### Search over biaxial strain in the (001) plane for a target in-plane stress of GaInAsP (Pmm2)

Task: find the biaxial strain in the (001) plane at which GaInAsP (Pmm2) has an in-plane stress of -0.77 GPa (tolerance 0.10 GPa). Calculations are run with PBE in VASP. Only the settings -1.5, -0.75, +0.75 and +1.5 % are available for calculation.

At -1.5 %, -1.48 GPa is obtained.

Result so far: too low. It is known that more stretching needs more tensile stress. Accordingly, -0.75 % was run next and gave -0.72 GPa.

The value is within the tolerance, and the search was stopped here, after two runs.

The interpolated setting for -0.77 GPa is about -0.799 %.